Calculations with PET-MAD-S 1.6+D3(BJ) in UPET 0.3.1 were run on 13 crystals that contain zirconium, one at a time, to find one whose transverse speed of sound reached 3.52 km/s within 0.07 km/s.

Before the runs, the mean atomic mass of all candidates was available, as follows.

```
candidate            structure  mean atomic mass (u)
Zr3Si3N8                  R-3m                  33.6
LiZrAlPd                 F-43m                  57.9
Zr3HfSi4S4                I4mm                  57.7
SrZrO3        cubic perovskite                  45.4
ZrHfMo4O16                C2/m                  41.3
ZrSi3O8                   P2/m                  25.3
ZrSiC2                     R3m                  35.8
ZrPtGe            half-Heusler                 119.6
ZrHfSi2S2                 Imma                  65.0
Zr2Zn4SiGeN8                P1                  41.0
ZrSiSe                  P4/nmm                  66.1
Ba2ZrSnO6               P4/mmm                  58.1
ZrHf3Si4S4                I4mm                  72.3
```

Previous results for crystals that contain zirconium had shown that the transverse speed of sound was mostly lower where the mean atomic mass was higher. This was used to pick candidates.

Run 1 was on ZrHfMo4O16. The transverse speed of sound came to 2.43 km/s. Since the value was too low, the next candidate needed a lower mean atomic mass. ZrSi3O8, at 25.3 u, was run and gave 6.11 km/s. A straight line through the last two results put the target at a mean atomic mass of about 36.6 u. Of those left, ZrSiC2 came nearest (35.8 u) and gave 3.66 km/s. Since the value was too high, the next candidate needed a higher mean atomic mass. Zr2Zn4SiGeN8, at 41.0 u, was run and gave 3.53 km/s. That matched the target of 3.52 km/s within the tolerance, and the search among crystals stopped here.